This search determines the biaxial strain in the (001) plane that brings the volume per atom of HfTaNb2C4 (C2/m) to 11.1 Å³ (tolerance 0.1 Å³). Each run is a MACE-MPA-0 calculation in MACE. Runs are available only at -3, -2, -1 and 0 %.

A first calculation at -1 % yields 11.4 Å³.

The last result is too high. Given that stretching a crystal usually gives it more volume, the search continues with -3 %. The result there is 11.1 Å³. The search is complete after two runs, since this value is within the tolerance.